Here, PBEsol calculations in VASP 6.6.1 locate the biaxial strain in the (001) plane that gives AgAuPd6Sn4 (C2/m) a volume per atom of 16.79 Å³ to within 0.01 Å³. Runs are possible at -2, -1, 0, +1 and +2 % only.

At 0 %, the first calculation gives 16.91 Å³. So far the result is too high, and stretching a crystal usually gives it more volume. The next run therefore uses −1 % and yields 16.84 Å³.

A straight line through the last two runs reaches the target at about −1.7 %. The nearest available setting is −2 %, and it gives 16.79 Å³. This meets the target of 16.79 Å³ within the tolerance, so no further run follows.